Search over 11 crystals of space group P3m1 for a volume per atom of 16.9 Å³, within 0.7 Å³. Method: PET-OMat-S. Program: UPET. One candidate per run.

The mean atomic mass is known for all candidates and is given here.

```
candidate    mean atomic mass (u)
Co6Ni2SiGe3                  59.7
Cu8Se3S5                     56.6
Ru2SiGe3                     74.7
PtSnPb4C4                   119.1
Si2GeSnC2                    45.3
CdSn2Te2Se                  114.0
TiWCN                        64.4
Sc4AlGa3N8                   33.0
K3CrAgSeO8                   34.6
AlGaBi2                     128.7
Zr2TaSiC2                    69.3
```

Earlier results for crystals of space group P3m1 show that a higher mean atomic mass mostly goes with a larger volume per atom. This guides the choice.

The first candidate is Zr2TaSiC2. Its volume per atom is 14.4 Å³. Too low, so the search moves to a higher mean atomic mass. CdSn2Te2Se has 114.0 u and gives 30.1 Å³. A straight line through the last two results puts the target at a mean atomic mass of about 76.4 u. Of the candidates left, Ru2SiGe3 comes nearest, with 74.7 u. It gives 17.2 Å³. This is the crystal searched for. The search ends.